Which of the crystals that contain gallium comes closest to the target formation energy

We set out to find which of 14 crystals that contain gallium has a formation energy of -0.261 eV/atom, within 0.040 eV/atom, calculating the formation energy with MACE-MPA-0 in MACE for one candidate at a time.

The table below lists the volume per atom of the candidates, taken from calculations carried out earlier.

| candidate | volume per atom (Å³) |
|---|---|
| Al3GaSb2As2 (Amm2) | 26.5 |
| ZnGa2S4 (I-4) | 21.8 |
| Al4GaAs5 (Cm) | 23.4 |
| GaAs (rock salt) | 19.0 |
| GaRu2 (P6_3/mmc) | 14.1 |
| Al2GaBN4 (Aem2) | 9.6 |
| Sc3Al3Ga2B4N12 (P3) | 9.9 |
| Sc2AlGaIn2N6 (Cm) | 13.8 |
| GaPN2O (Cm) | 12.2 |
| GaGeSbSe4 (I-4m2) | 24.5 |
| NaAlGaAgO4 (P-3m1) | 12.1 |
| Ga4CoIr3 (Im-3m) | 13.8 |
| YSc2Ga3N6 (Pm) | 11.3 |
| Ga2CO (P3m1) | 12.7 |

For crystals that contain gallium, previous results indicate that the formation energy tends to be higher where the volume per atom is larger, and the choice of the next candidate followed this trend. Our starting point was NaAlGaAgO4, for which the calculation gave -1.866 eV/atom. That was lower than wanted, so the search continued with Al3GaSb2As2, which has a larger volume per atom at 26.5 Å³. Its result was -0.279 eV/atom. This is the crystal that was sought, so the search ended here after two runs.